The question here is which of 10 crystals that contain gallium has a density of 6.30 g/cm³, within 0.10 g/cm³. We calculate the density for one candidate at a time with MACE-MPA-0 in MACE. Known mean atomic mass of the candidates:

```
candidate          mean atomic mass (u)
YGa3B3 (R3m)                         47
GaPd5P (P4/mmm)                      90
AlGa3InAs4N (Cm)                     66
GaPO4 (P3_121)                       27
GaIn3As2P2 (P3m1)                    78
GaAuTeS (R3m)                       107
AlGa5PN5 (P3m1)                      40
Al2Ga3SbP4 (R3m)                     51
MgGa3InCdO8 (R3m)                    42
NaAlGaAgO4 (P3m1)                    36
```

Among crystals that contain gallium, a higher mean atomic mass has mostly gone together with a higher density in earlier results, which helps guide the choice here. Our first calculation is for AlGa3InAs4N. The result is 5.11 g/cm³. Too low, so the next candidate should have a higher mean atomic mass. We take GaIn3As2P2 (78 u) and get 4.86 g/cm³. For GaIn3As2P2, the value went the wrong way despite the rule of thumb. Clearly the mean atomic mass does not tell the whole story, but we keep going. Since that falls short, we go for a higher mean atomic mass. GaAuTeS, with a mean atomic mass of 107 u, gives 6.28 g/cm³. This is close enough to the target of 6.30 g/cm³, so the search ends with this crystal after three runs.